# Worked problem: a target electron affinity among films that contain arsenic

Problem: which of 10 films that contain arsenic has an electron affinity of 3.99 eV, within 0.04 eV? The electron affinity is calculated with r2SCAN in the unnamed plane-wave code, one candidate at a time. The crystal structures were relaxed beforehand with another method, PBE.

The band gap of each candidate is known from earlier calculations:

| candidate | crystal structure | film | band gap (eV) |
|---|---|---|---|
| GaIn3As4(11-20) | R3m | 10.8 Å | 0.93 |
| Ga2InSbAs2(11-20) | P3m1 | 6.4 Å | 0.61 |
| Sr4As2O(100) | I4/mmm | 9.7 Å | 0.74 |
| In4SbAs3(11-20) | P3m1 | 11.1 Å | 0.86 |
| Al2Ga2SbAs3(11-20) | R3m | 10.4 Å | 0.91 |
| Ga2AsN(11-20) | R3m | 3.6 Å | 2.27 |
| AlGaIn3As3N2(010) | Cm | 5.8 Å | 0.83 |
| GaIn2As2N(100) | Imm2 | 3.9 Å | 1.79 |
| InAs(110) | zinc blende | 6.5 Å | 0.78 |
| AlGa2In2As5(11-20) | R3m | 8.4 Å | 1.41 |

Guide for the choice: in earlier results for films that contain arsenic, the electron affinity is mostly smaller where the band gap is larger.

The first candidate is InAs(110), with an electron affinity of 4.36 eV. The result lies above the target, so Al2Ga2SbAs3(11-20), whose band gap is larger at 0.91 eV, is tried. It gives 4.24 eV. To bring the value down, GaIn3As4(11-20) is taken next, since its band gap is larger (0.93 eV). The result is 4.19 eV. Since the value is too high, the search moves to a larger band gap. The choice is AlGa2In2As5(11-20) (1.41 eV), which gives 3.89 eV. Answer: none of the remaining candidates. To reach the target of 3.99 eV, the wanted crystal would need a band gap from 0.93 eV to 1.41 eV, judging by the results so far and the rule used in the search. No untried candidate lies in that range. The nearest result came from AlGa2In2As5(11-20), at 3.89 eV.